Calculations with PBEsol in Quantum ESPRESSO 7.5 were performed for one candidate at a time, in order to identify among 13 crystals that contain scandium one whose volume per atom is 14.211 Å³, within 0.300 Å³. For all candidates, the mean atomic mass is known in advance, as listed below.

| candidate | mean atomic mass (u) |
|---|---|
| YScIn2N4 (R3m) | 52 |
| ScAlGaInSe6 (R3) | 73 |
| Sc4Se3N (Pm-3m) | 54 |
| ScInO3 (P6_3/mmc) | 42 |
| KScTi2O6 (Amm2) | 28 |
| Sc2AlInN4 (P3m1) | 36 |
| ScCu2Si2 (I4/mmm) | 46 |
| Sc2CuSO3 (P-6m2) | 33 |
| Sc3In2N5 (Immm) | 43 |
| Sc3TlB (Pm-3m) | 70 |
| LaScTa2O8 (C222) | 56 |
| ScAl2InN4 (Cm) | 34 |
| CaSc2GeO6 (Fm-3m) | 30 |

Earlier results for crystals that contain scandium show that those with a higher mean atomic mass mostly have a larger volume per atom. This relation was used to guide the choice of candidates.

1. The first candidate is ScAl2InN4, whose volume per atom was calculated as 12.552 Å³.
2. Too low a result led to the choice of a crystal with a higher mean atomic mass, namely ScInO3 (42 u), which yielded 12.714 Å³.
3. As the value fell short of the target, ScCu2Si2, whose mean atomic mass is higher at 46 u, was calculated next and gave 14.206 Å³.

Since the result corresponds to the target of 14.211 Å³, this crystal was taken as the one sought.